**Finding the biaxial strain in the (001) plane that gives Na2Te (antifluorite) the density we want**

We want the biaxial strain in the (001) plane at which the density of Na2Te (antifluorite) reaches 2.937 g/cm³, within 0.005 g/cm³, and we find it with PET-OMat-S calculations in UPET. Here the calculations cover -2.4, -1.6, -0.8 and 0 % and no other settings.

The first run, at 0 %, gives 2.921 g/cm³. Right now we are too low. Here the physics helps: stretching a crystal usually lowers its density. That points us to −0.8 %, which gives 2.947 g/cm³. We end up stuck between −0.8 % and 0 %. They are neighbours, and 2.937 g/cm³ lies between their results, yet neither is within the tolerance. −0.8 % comes closest with 2.947 g/cm³. A straight line between the two puts the target at roughly −0.49 %.